### Search among crystals of space group Cm for a given band gap

Which of 13 crystals of space group Cm has a band gap within 0.1 eV of 2.6 eV? Candidates are calculated one by one with PBE0 in VASP 6.6.1. Geometries come from a prior relaxation with PBEsol.

For each candidate, the mean atomic mass is available in advance:

```
candidate,mean atomic mass (u)
Zn3Hg3Te4Se2,122
Al6SbAsP4,40
MgZn2CdSeS3,55
Ga6SbAsP4,62
Si5Ge3,45
Al3AsP2,36
YSc4In2N7,43
In6SbAsP4,84
In7As3P4,82
GaInB2N4,33
AlGaS3,39
MgZn2O3,34
RbGeI2Br,98
```

The candidates are crystals of space group Cm. For such crystals of space group Cm, earlier results link a higher mean atomic mass with a smaller band gap in most cases. The choice relies on this link. The search starts with Si5Ge3, which gives 1.8 eV. The value falls short of the target, so the search moves to a lower mean atomic mass. GaInB2N4, at 33 u, gives 3.9 eV. On a linear estimate, the target corresponds to a mean atomic mass of about 40 u. Among the candidates not yet tried, Al6SbAsP4 is closest with 40 u. Its result is 2.5 eV. This crystal meets the target, which ends the search.